We look for a substitution energy of 1.605 eV, within 0.100 eV, among 11 bismuth-doped crystals. Each candidate is calculated in turn with r2SCAN+D3(BJ) in VASP 6.6.1. The change in volume per atom of each candidate is known from earlier calculations:

```
candidate  crystal structure                      defect  change in volume (%)
TaNbW2Se8               Pmm2  Bi-doped, cell of 24 atoms                 1.093
TaWSe2S2               P-6m2  Bi-doped, cell of 24 atoms                 1.499
ZrHfS4                  P2/m  Bi-doped, cell of 24 atoms                 1.143
GaSe                     R3m  Bi-doped, cell of 28 atoms                 1.333
ZrSnSe2S2               P2/m  Bi-doped, cell of 24 atoms                 0.862
PtSnSe2S2                 Pm  Bi-doped, cell of 24 atoms                 1.352
Mo2TeS3                 P3m1  Bi-doped, cell of 24 atoms                 0.157
TaSe2                    R3m  Bi-doped, cell of 24 atoms                 0.923
HfTaSnSe6               P3m1  Bi-doped, cell of 36 atoms                 1.102
PtSnSe3S                P3m1  Bi-doped, cell of 24 atoms                 0.180
HfS3                  P2_1/m  Bi-doped, cell of 32 atoms                 2.772
```

For bismuth-doped crystals, earlier results suggest that change in volume per atom and substitution energy rise together: a larger change in volume per atom usually means a higher substitution energy. This is how the candidates are chosen. The search begins with Bi-doped GaSe, whose substitution energy is 2.330 eV. Above the target. Next is Bi-doped TaSe2, with a change in volume per atom of 0.923 %, which is smaller. The calculation gives 1.866 eV. A straight line through the last two results puts the target at a change in volume per atom of about 0.692 %. Of the crystals left, Bi-doped ZrSnSe2S2 comes nearest, at 0.862 %, and gives 1.625 eV. So this crystal meets the target 1.605 eV, and no further candidates need to be checked.